### A target electron affinity among films that contain indium

Which of these 13 films that contain indium has an electron affinity of 3.986 eV, give or take 0.040 eV? We go through them one by one, computing the electron affinity with PBEsol in VASP.

The earlier calculations give us the band gap of every candidate, as the table shows:

| candidate | crystal structure | film | band gap (eV) |
|---|---|---|---|
| In5Sb3As2(11-20) | R3m | 4.5 Å | 1.186 |
| AlInTeC(11-20) | R3m | 7.1 Å | 0.423 |
| AlIn3N4(11-20) | P3m1 | 8.6 Å | 0.616 |
| In2CuAgTe2Se2(100) | C2 | 15.2 Å | 0.688 |
| In5As4P(11-20) | R3m | 6.4 Å | 0.396 |
| In2SbP(11-20) | R3m | 6.6 Å | 0.265 |
| AlInAsP(010) | Cc | 12.2 Å | 1.153 |
| InAgGe2O6(11-20) | R-3 | 5.2 Å | 0.864 |
| Sc3InN4(100) | I4/mmm | 6.8 Å | 1.262 |
| In4CdP4Se(11-20) | R3m | 6.3 Å | 0.656 |
| In2SeS(100) | Pmn2_1 | 8.1 Å | 0.904 |
| In2AsP(110) | I-42d | 6.3 Å | 0.438 |
| In5SbP4(100) | I-4m2 | 8.5 Å | 0.728 |

Earlier results for films that contain indium show that a larger band gap mostly goes with a smaller electron affinity, and we use that to pick the next candidate.

The first calculation is for In5As4P(11-20), and the result is 4.576 eV. The value lies above the target. A crystal with a larger band gap should help, so In5SbP4(100) (0.728 eV) is next, giving 3.986 eV. With that result, close to 3.986 eV, this crystal is the one the search was looking for.